Locating a crystal of a given maximum zone-centre phonon frequency without LO shift among crystals that contain molybdenum

We ask which of 17 crystals that contain molybdenum has a maximum zone-centre phonon frequency without LO shift of 550.86 cm⁻¹, within 20.00 cm⁻¹, and calculate the maximum zone-centre phonon frequency without LO shift one candidate at a time with PET-OMat-S in UPET. We start from the mean atomic mass, which the table gives for each candidate.

| candidate | mean atomic mass (u) |
|---|---|
| WMoO6 (P4/n) | 47.0 |
| TiNbMo2 (Imm2) | 83.2 |
| TiAl4Mo (P2/m) | 42.0 |
| TiTaMo (P3m1) | 108.3 |
| TiMo3C4 (P3m1) | 48.0 |
| TiCr2Mo (Heusler) | 62.0 |
| CoRhMo6 (Pm-3) | 92.2 |
| Mo2SiGe3 (Amm2) | 73.0 |
| W3MoSi7Ge (Pm) | 76.4 |
| TaNbAgMo3 (Cmm2) | 111.6 |
| AlMoN2 (P-3m1) | 37.7 |
| TaMo3CN (Cm) | 82.5 |
| Pd6MoSi6 (P6/mmm) | 69.5 |
| TiMoN2 (C2) | 43.0 |
| Zr3Mo2N5 (R-3m) | 53.6 |
| ZrTaW2Mo4 (R-3m) | 128.0 |
| HfFe2MoSb2 (R3m) | 104.9 |

The search draws on earlier results for crystals that contain molybdenum, in which the maximum zone-centre phonon frequency without LO shift is mostly lower where the mean atomic mass is higher. The first candidate is TaNbAgMo3, and its maximum zone-centre phonon frequency without LO shift comes out as 228.05 cm⁻¹. Too low. The next candidate, Pd6MoSi6, has a lower mean atomic mass (69.5 u) and yields 446.31 cm⁻¹. From a linear estimate, the target lies at a mean atomic mass of about 49.3 u. Among the candidates left, TiMo3C4 is closest with 48.0 u, giving 672.03 cm⁻¹. A linear estimate from the last two results suggests a mean atomic mass of about 59.5 u. Among those left, TiCr2Mo is closest with 62.0 u. Its result is 295.14 cm⁻¹. A linear estimate from the last two results suggests a mean atomic mass of about 52.5 u. Among those left, Zr3Mo2N5 is nearest, at 53.6 u. Its result is 546.44 cm⁻¹. Zr3Mo2N5 meets the target with 546.44 cm⁻¹, after five runs.